Finding a crystal with a chosen Debye temperature among crystals of space group P1

We have 12 crystals of space group P1 and want the one whose Debye temperature is 605 K, give or take 10 K. Each candidate is calculated separately with MACE-MPA-0 in MACE.

Here are the volumes per atom of the candidates, taken from calculations done before:

| candidate | volume per atom (Å³) |
|---|---|
| Li2Sc2SiGe3O12 | 12.30 |
| Na7AgB4O10 | 12.14 |
| Y4Sc2AlInN8 | 13.27 |
| ZrHfV2S8 | 18.10 |
| ZrTi2Si3O12 | 16.75 |
| SiGeS3O | 22.36 |
| Y2TaNbO8 | 12.40 |
| Li2In2SiGe3O12 | 12.42 |
| MgZnCd2Te3Se | 32.52 |
| AlIn5WO12 | 12.33 |
| Li4Ge3SnN4O4 | 11.93 |
| YAl6InO12 | 11.11 |

For crystals of space group P1, previous results suggest that the volume per atom and the Debye temperature tend to move in opposite directions. So a candidate with a larger volume per atom is likely to have a lower Debye temperature.

The first candidate is Li2In2SiGe3O12, and its Debye temperature comes out at 448 K. Too low. A smaller volume per atom should help, so YAl6InO12 is next, with a volume per atom of 11.11 Å³, and it gives 609 K. So this crystal is the one, found after two runs.